Here we search among crystals. There are 10 crystals of the NiAs type to choose from. We want a band gap of 4.44 eV (within 0.20 eV). Each calculation uses the unnamed code with r2SCAN and covers one candidate.

To guide the choice, we use the mean atomic mass. It is known for all candidates, as listed below.

```
candidate	mean atomic mass (u)
WO	99.92
CaO	28.04
TaN	97.48
CaSe	59.52
CuI	95.22
RbBr	82.69
KF	29.05
TiSe	63.42
IrO	104.11
ZrB	51.02
```

We can use a trend seen in crystals of the NiAs type. Those with a higher mean atomic mass mostly have a smaller band gap. We begin with TaN. Its calculated band gap is 0.00 eV. With the result below the target, the search moved to ZrB, whose mean atomic mass is lower at 51.02 u, and obtained 0.00 eV. To bring the value up, the next candidate has a lower mean atomic mass: CaO (28.04 u). The result is 4.41 eV. This crystal is the one we were looking for.